Screening crystals of space group P-62m for a target shear modulus

Which of 12 crystals of space group P-62m has a shear modulus of 22 GPa, within 4 GPa? I calculate the shear modulus with PET-OMAD-S in UPET, one candidate at a time.

Earlier calculations provide the mean nearest-neighbour distance for all candidates, as follows.

\begin{tabular}{lr}
\hline
candidate & mean nearest-neighbour distance (Å) \\
\hline
Re3P2S3 & 2.361 \\
SrAs & 2.845 \\
CaInGe & 2.897 \\
Re3As2S3 & 2.429 \\
ZrHf2Ta3N6 & 2.200 \\
NaLi5 & 3.143 \\
SrP & 2.666 \\
Re3Sb2S3 & 2.467 \\
Cs5NaSe3 & 3.224 \\
NbMoSi & 2.551 \\
Re3Bi2S3 & 2.472 \\
BaBr2 & 3.272 \\
\hline
\end{tabular}

The choice follows what earlier results show for crystals of space group P-62m, namely that the shear modulus tends to fall as the mean nearest-neighbour distance rises.

The search begins with Re3Bi2S3. Its shear modulus is 40 GPa.

That is too high, so I take a crystal with a larger mean nearest-neighbour distance next: NbMoSi, whose mean nearest-neighbour distance is 2.551 Å. It gives 106 GPa.

The rule of thumb fails for NbMoSi: its result is further from the target. So the mean nearest-neighbour distance does not settle it, and I keep searching. Since the value exceeds the target, we pick Cs5NaSe3, with a larger mean nearest-neighbour distance of 3.224 Å. Its result is 3 GPa.

The straight line through the last two results crosses the target at a mean nearest-neighbour distance near 3.100 Å. The nearest candidate still open is NaLi5, with 3.143 Å, and its result is 4 GPa.

That is too low, so I take a crystal with a smaller mean nearest-neighbour distance next: CaInGe, whose mean nearest-neighbour distance is 2.897 Å. It gives 18 GPa.

This is the crystal I was looking for, so the search ends here.